Calculations with PBEsol in Quantum ESPRESSO show at which biaxial strain in the (110) plane the mean nearest-neighbour distance of WO3 (ReO3 type) comes to 1.9087 Å, within 0.0009 Å. We can compute results at -0.75, 0, +0.75 and +1.5 %, and at no other setting.

The search begins at 0 %, with a result of 1.9039 Å. A value that is too low calls for a change of setting. Since stretching a crystal usually moves its atoms apart, the change went toward +0.75 %. This gave 1.9086 Å. The value falls within the tolerance. The search took two runs in all.